Which biaxial strain in the (110) plane brings the band gap of RbKIBr (P4/mmm) to 5.835 eV, within 0.007 eV? Calculations with PBE0@PBE, carried out in GPAW 26.7.0, settle this. The crystal structures had been relaxed beforehand with a different method, PBEsol. The available runs are limited to -1.6, -0.8, 0, +0.8 and +1.6 %.

At −1.6 %, the calculation yields 5.952 eV. With the first run at the edge of the range and its value too high, one side of the range is closed. The next run is at −0.8 %. Its value is 5.918 eV.

A straight line through the last two runs reaches the target at about +1.15 %. The nearest available setting is +0.8 %, and it gives 5.851 eV. The value moved toward the target without reaching it. We therefore go on to +1.6 %, which yields 5.817 eV. The results for +0.8 % and +1.6 % enclose the target of 5.835 eV. These two settings are adjacent among those available. Neither is close enough to the target. The better of the pair is +0.8 %, at 5.851 eV. A straight line through both results crosses the target at roughly +1.18 %.

The following table gathers the runs just described. Their order is the order of execution.

| strain (%) | band gap (eV) |
|---|---|
| −1.6 | 5.952 |
| −0.8 | 5.918 |
| 0.8 | 5.851 |
| 1.6 | 5.817 |